# TaAl3 (I4/mmm): lattice parameter a controlled by pressure

A series of PBEsol calculations with VASP was used to identify the pressure at which the lattice parameter a of TaAl3 (I4/mmm) comes to 3.7986 Å, within 0.0060 Å. Calculations are available only at the following settings: 0, 4, 8 and 16 GPa.

An initial calculation at 8 GPa yields 3.7659 Å. It is known that pressure usually shortens the lattice parameters. As the value so far was too low, the search moved to 0 GPa, where the result was 3.8304 Å.

A straight line through the last two runs reaches the target at about 3.9 GPa. The nearest available setting, 4 GPa, gives 3.7964 Å. With the target of 3.7986 Å reproduced within the tolerance, the search is complete.